## Searching among crystals of two elements for a crystal with a chosen density

Among 14 crystals of two elements, one with a density of 13.45 g/cm³ within 0.40 g/cm³ is sought. The calculations use LDA in SIESTA 5.4.2, one candidate at a time. For all candidates the mean atomic mass is known in advance, as the table shows.

| candidate | mean atomic mass (u) |
|---|---|
| WC (wurtzite) | 97.9 |
| Si7Ge (R-3m) | 33.7 |
| ScAl3 (Cu3Au type) | 31.5 |
| PtSi (NiAs type) | 111.6 |
| WMo2 (Fmmm) | 125.2 |
| NbW (Fd-3m) | 138.4 |
| InP (zinc blende) | 72.9 |
| NiAs2 (Pnnm) | 69.5 |
| TiS2 (Pa-3) | 37.3 |
| MgZr3 (Pm-3n) | 74.5 |
| Ti3W5 (Im-3m) | 132.9 |
| Al2In (I4/mmm) | 56.3 |
| InBi (zinc blende) | 161.9 |
| ZrO2 (P4_2/nmc) | 41.1 |

For crystals of two elements, earlier results indicate that density is mostly higher where mean atomic mass is higher. The search uses this to pick candidates.

1. For the first candidate, MgZr3, the density comes out at 5.80 g/cm³.
2. Since the result is too low, NbW is chosen next for its higher mean atomic mass of 138.4 u, and it gives 14.23 g/cm³.
3. From the last two results, a straight line points to a mean atomic mass of about 132.5 u. Closest to that is Ti3W5, with 132.9 u, which gives 14.53 g/cm³.
4. Against the rule of thumb, Ti3W5 lands further from the target, which shows that mean atomic mass alone does not decide. The search continues. Since the result is too high, WMo2 is chosen next for its lower mean atomic mass of 125.2 u, and it gives 13.62 g/cm³.

Here the result is within the tolerance around the target 13.45 g/cm³, so this is the crystal sought.